**Screening point defects in crystals that contain selenium for a target change in volume per atom**

The question here is which of 16 point defects in crystals that contain selenium has a change in volume per atom of 1.932 %, within 0.200 %. The change in volume per atom is calculated for one candidate at a time with PBE in VASP.

The table below lists the distance to the site's neighbours of each candidate, as known from earlier calculations.

```
candidate   crystal structure                                            defect  mean distance to neighbours (Å)
Pd2Te2SeS                  Pm                         I-doped, cell of 24 atoms                            2.787
Zn2TeSe                   R3m                        In-doped, cell of 28 atoms                            2.781
Zn4Te2SeS                P3m1                        Cd-doped, cell of 32 atoms                            2.696
MgHg2Te2Se               P3m1                                          12.5% Ag                            2.715
MgZnSeS                  Pmm2                        Sb-doped, cell of 32 atoms                            2.807
La2SeO2                 P-3m1                        As-doped, cell of 30 atoms                            3.172
ZnSe                 wurtzite  16.7% Al, +2% biaxial strain in the (0001) plane                            2.466
Cd2TeSe                  P3m1                        As-doped, cell of 36 atoms                            2.619
Hg2SeS                   P3m1                         P-doped, cell of 36 atoms                            2.486
Mg3Se2S                 I-4m2                                            25% Sb                            2.778
MgPbSeS                   R3m                        Sb-doped, cell of 28 atoms                            2.916
Mg5ZnSe6                 Cmmm                                          8.33% Br                            2.896
Zn5Hg3Se8                  Pm                                          6.25% As                            2.501
ZnCd5Se5S                  Cm                                            20% Au                            2.596
Zn2HgSeS2                P3m1                        Au-doped, cell of 36 atoms                            2.562
Ti3SeS2                 P-6m2                        Hf-doped, cell of 24 atoms                            2.593
```

The choice is guided by earlier results for point defects in crystals that contain selenium, where the change in volume per atom is mostly larger when the distance to the site's neighbours is larger.

1. Starting the search, Cd-doped Zn4Te2SeS is calculated first and gives 1.530 %.
2. This is too low, so the next candidate should have a larger distance to the site's neighbours. The choice is MgHg2Te2Se with 12.5% Ag, whose distance to the site's neighbours is 2.715 Å, and it gives −1.510 %.
3. The result for MgHg2Te2Se with 12.5% Ag moved away from the target, against the rule of thumb, which shows that distance to the site's neighbours is not all that matters. The search continues. With the last result too low, Sb-doped MgPbSeS is chosen next for its larger distance to the site's neighbours of 2.916 Å. Its calculation gives 2.121 %.

With this value the crystal meets the requirement, and no further candidates need to be calculated.